Tuning the lattice parameter a of BiSCl (Pnma) by share of Cl replaced by I

The task is to find the share of Cl replaced by I at which the lattice parameter a of BiSCl (Pnma) reaches 7.8166 Å, within 0.0400 Å. This is determined by calculations with r2SCAN+D3(BJ) in VASP. Only the settings 0, 25, 50, 75 and 100 % can be run.

At 25 %, the calculated value is 8.1897 Å. The result exceeds the target. A second run at 0 %, needed to establish the direction, yields 7.8081 Å. This is within the tolerance, and the search ends.